For TiSi (Cmmm), what biaxial strain in the (010) plane gives a maximum zone-centre phonon frequency without LO shift of 337.5 cm⁻¹ within 2.0 cm⁻¹? Calculations with PET-OMat-S, done in UPET, will tell us. Only a fixed set of settings is available for the runs, namely 0, +1.5, +3 and +4.5 %.

The first run, at 0 %, gives 368.4 cm⁻¹. We started at the edge of the range of settings. That result was too high, which left only the settings on one side as candidates. Of these, +1.5 % came next, with a result of 352.4 cm⁻¹. From a linear estimate based on the last two runs, about +2.9 % should reach the target. The closest setting available is +3 %, giving 338.3 cm⁻¹. That is close enough to the target of 337.5 cm⁻¹, and no further runs were needed. In total the search took three runs.